A target mean nearest-neighbour distance among crystals of space group Immm

This section searches 9 crystals of space group Immm for one with a mean nearest-neighbour distance of 2.388 Å, to within 0.030 Å. Candidates are calculated one at a time with r2SCAN in VASP.

The mean atomic mass of every candidate is already known and is listed in the following table.

```
candidate,mean atomic mass (u)
CdPb2S3,103.83
BaS2,67.15
GaSnCl5,52.24
Ag3SCl2,71.10
Ta3NbAl4O16,41.65
Ge3PbO8,46.09
HfSiGe2O8,39.99
Ti3V2N5,31.55
CaS2,34.73
```

Among crystals of space group Immm, earlier results show that those with a higher mean atomic mass mostly also have a larger mean nearest-neighbour distance. This trend guided the choice of candidates. As a starting point, Ti3V2N5 is calculated, giving a mean nearest-neighbour distance of 2.083 Å. As this is below the target, the next candidate is GaSnCl5, whose mean atomic mass of 52.24 u is higher. Its calculation yields 2.409 Å. With this result the search is complete: this crystal is the one that was looked for, and it took two runs to find it.